Crystals of space group Imm2 and the search for a wanted density of states near the Fermi level

Using WC in SIESTA, we calculate the density of states near the Fermi level of 10 crystals of space group Imm2 one after the other until one reaches 1.108 states/eV per atom within 0.040 states/eV per atom.

Previous calculations provide the volume per atom of all candidates, and the following table summarizes them.

| candidate | volume per atom (Å³) |
|---|---|
| Hf2TaC | 16.2 |
| Al3Co | 13.7 |
| Al3As2N | 18.0 |
| GaSb2AsP2 | 26.4 |
| CoRu3 | 12.7 |
| Si2Ge2SnC | 19.4 |
| Cu2SnTe3 | 28.8 |
| CoAg3 | 15.5 |
| NiSi2P3 | 17.3 |
| Al3Sb2As4P | 26.6 |

The choice of the next candidate follows a trend seen in earlier results for crystals of space group Imm2: a larger volume per atom mostly comes with a lower density of states near the Fermi level.

For GaSb2AsP2, our first candidate, the calculation yields 0.288 states/eV per atom. We are below the target and move to Al3Co, whose volume per atom of 13.7 Å³ is smaller. This gives 0.345 states/eV per atom. Too low a value calls for a smaller volume per atom. With 12.7 Å³, CoRu3 fits, and its calculation yields 1.101 states/eV per atom. The result meets the target of 1.108 states/eV per atom, so this crystal is the one sought.